Calculations with vdW-DF3-opt1 in Quantum ESPRESSO 7.5 are made one candidate at a time to find which of 9 crystals that contain phosphorus has a minimum direct gap of 1.91 eV, within 0.05 eV.

Earlier calculations give the following values of formation energy for the candidates.

<table>
<tr><th>candidate</th><th>structure</th><th>formation energy (eV/atom)</th></tr>
<tr><td>CaMg2AsP</td><td>P3m1</td><td>−1.0192</td></tr>
<tr><td>GaB2SbP2</td><td>P3m1</td><td>0.0306</td></tr>
<tr><td>PTeI</td><td>P3m1</td><td>−0.1347</td></tr>
<tr><td>GaAlP2</td><td>I-42d</td><td>−0.5259</td></tr>
<tr><td>Be2SiSnP4</td><td>I-4</td><td>−0.3229</td></tr>
<tr><td>AlB2SbP2</td><td>P3m1</td><td>−0.0208</td></tr>
<tr><td>BaMg2AsP</td><td>P3m1</td><td>−1.0078</td></tr>
<tr><td>Li2AgPSe4</td><td>I-42m</td><td>−0.5324</td></tr>
<tr><td>SrMg2AsP</td><td>P3m1</td><td>−1.0321</td></tr>
</table>

In earlier results for crystals that contain phosphorus, the minimum direct gap is mostly smaller when the formation energy is higher. This relation is used to select the next candidate.

1. The search starts with GaAlP2, which gives 1.56 eV.
2. With the result too low, the search turns to a lower formation energy. BaMg2AsP, with −1.0078 eV/atom, gives 1.69 eV.
3. This is below the target, so the next candidate has a lower formation energy: SrMg2AsP, with a formation energy of −1.0321 eV/atom. It gives 1.89 eV.

At 1.89 eV, the result for SrMg2AsP meets the target. In total, three runs were made.